In this example we had 11 crystals that contain gallium and wanted to find one with a mean nearest-neighbour distance of 2.18 Å, within 0.03 Å. We calculated the mean nearest-neighbour distance with PBEsol in VASP, one candidate at a time.

The table below lists the mean atomic mass of each candidate, which was already known before the search.

```
candidate     structure  mean atomic mass (u)
GaIn3Sb4          P-43m                112.65
Y2AlGaP4             Cm                 49.80
GaAuPdSb           P3m1                123.72
Mn3Ga2Co3         P-4m2                 60.13
Ga3SbAs2           C222                 80.13
GaFe2N             P2_1                 48.85
V2GaC          P6_3/mmc                 45.90
GaInAg2S4         I-42m                 66.07
ScAlGa2In2N6         Cm                 43.76
Hf2Ga            I4/mcm                142.23
GaIn3Te3S            P1                103.63
```

We used a trend seen in earlier results for crystals that contain gallium: those with a higher mean atomic mass mostly had a larger mean nearest-neighbour distance. This guided which candidate we picked.

1. We began with ScAlGa2In2N6 and obtained a mean nearest-neighbour distance of 1.97 Å.
2. The result was below the target. We therefore picked GaInAg2S4, with a higher mean atomic mass of 66.07 u, and got 2.37 Å.
3. Using a linear estimate from the last two results, we expected the target at a mean atomic mass of about 55.47 u. Among the remaining candidates, Mn3Ga2Co3 was nearest, at 60.13 u. It gave 2.51 Å.
4. Here the rule of thumb failed: the result for Mn3Ga2Co3 was further from the target than before. Other things besides the mean atomic mass played a part, so we went on. Since the value was too high, the next candidate needed a lower mean atomic mass. We took V2GaC (45.90 u), which gave 2.17 Å.

This crystal met the target of 2.18 Å within the tolerance, so we stopped.